## Finding a target bulk modulus among crystals that contain tellurium

The question is which of 13 crystals that contain tellurium has a bulk modulus of 16 GPa, within 1 GPa. The bulk modulus is calculated for one candidate at a time with PET-MAD-S 1.6 in UPET. The volume per atom of each candidate, known from earlier calculations, is listed in the table below.

```
candidate          volume per atom (Å³)
Ca4TeSe3 (Pm-3m)                   27.8
Ge4Sn4Te7Se (Cm)                   30.4
Ga2TeSeS (Cc)                      27.4
Sb2Te2Se (P2_1/m)                  32.5
Mg3Zn5Te8 (Pm)                     30.4
Ge2SnTe2S (Cm)                     27.6
PtReTe2S2 (Imm2)                   23.9
HgGeTeS (P4/mmm)                   24.7
Sn2TeSe (P4/mmm)                   30.1
Ag3Te2C3SN3 (Cm)                   27.1
Mg3Te2Se (P3m1)                    31.1
Ca3TeC (Pm-3m)                     24.9
K6MgTe4 (P6_3mc)                   40.2
```

Previous calculations on crystals that contain tellurium mostly show a lower bulk modulus for those with a larger volume per atom. The search was guided accordingly. For Sb2Te2Se, the first candidate, a bulk modulus of 19 GPa is calculated. The result is above the target. K6MgTe4, whose volume per atom is larger (40.2 Å³), is calculated next, and 16 GPa is obtained. This crystal is therefore the one that was sought, and the search ends after two runs.